Finding the biaxial strain in the (110) plane that gives SiO2 (Fd-3m) a wanted density

The aim is to find the biaxial strain in the (110) plane at which SiO2 (Fd-3m) has a density of 1.91 g/cm³, to within 0.01 g/cm³. Runs are made with PW91 in SIESTA. The available settings are -2, -1, 0, +1 and +2 %. Runs at other values are not possible.

The first run, at 0 %, gives 1.89 g/cm³. Current value: too low. Because stretching a crystal usually lowers its density, the search moves toward -1 %. Result: 1.91 g/cm³. With this, the target 1.91 g/cm³ is met within the tolerance. The search is complete.